Determination of the thickness of a film with (100) faces at which NiPdSi2 (Pmn2_1) attains a given surface energy

For NiPdSi2 (Pmn2_1), the surface energy depends on the thickness of a film with (100) faces. The aim is to find the setting that gives 1.245 J/m² within a tolerance of 0.006 J/m², and PET-OMat-S calculations in UPET 0.3.1 are used for this. Only a limited set of settings is available for the calculations, namely 3.4, 5.1, 6.8 and 8.5 Å.

The first run, at 8.5 Å, gives 1.365 J/m². The first run was made at the extreme setting, and the value obtained is too high. Only settings on one side remain, so 5.1 Å is taken next. It gives 1.296 J/m². The last step went in the right direction but not far enough, so the setting is moved further, to 3.4 Å. This gives 1.245 J/m². The required value, 1.245 J/m², is reproduced within the tolerance, and the search is concluded.

In the table that follows, the runs are reproduced in the sequence in which they were carried out.

| thickness (Å) | surface energy (J/m²) |
|---|---|
| 8.5 | 1.365 |
| 5.1 | 1.296 |
| 3.4 | 1.245 |